For SnSe (single layer), the biaxial strain in its plane is changed until the ionisation energy is 4.20 eV, within 0.03 eV. All runs are done with PW91 in GPAW. Only the values -2, -1, 0, +1 and +2 % can be sampled in the calculations.

We start at 0 %. The result is 4.43 eV. This is too high. One run does not show which way to go, so a second run is made at -1 %. It gives 4.29 eV.

A linear estimate from the last two runs puts the target near -1.6 %. The closest setting is -2 %. It gives 4.15 eV. None of the available settings fits. The target of 4.20 eV lies between the results of the neighbouring settings -2 % and -1 %. Neither is close enough. The best is -2 %, which gives 4.15 eV. By a straight line, the target would be reached at about -1.6 %.